The goal is to find the biaxial strain in the (001) plane at which the density for Si2GeSn (P-4m2) comes to 4.259 g/cm³, within 0.010 g/cm³. I ran PBEsol calculations in GPAW at several settings. Only -2, -1, 0, +1 and +2 % are available as settings for the runs, so intermediate values can't be checked directly.

The first run, at +2 %, gives 4.171 g/cm³.

The value so far is too low. Since stretching a crystal usually lowers its density, the next setting to try is +1 %, which gave 4.217 g/cm³.

A straight line through the last two runs hits the target at about +0.1 %. The nearest setting available is 0 %, which gives 4.265 g/cm³.

Good enough, as it's inside the tolerance, and the search ends there.